For HfTiCN (P4/mmm) I looked for the biaxial strain in the (100) plane that gives a Fermi velocity of 6.75 ×10⁵ m/s, accepting a deviation of up to 0.01 ×10⁵ m/s. The calculations were done with PBEsol in VASP 6.6.1. Runs are available only at -2.4, -1.6, -0.8 and 0 %.

Starting point: 0 %, with a result of 6.58 ×10⁵ m/s.

I began at one end of the available settings. The value was too low, so the only settings left to try were on one side, and I continued with −1.6 %. It gave 6.72 ×10⁵ m/s.

Closer, but still short of the target. Going further, to −2.4 %, gives 6.75 ×10⁵ m/s.

The result is within tolerance of the target, so no further runs are needed. Total: three runs.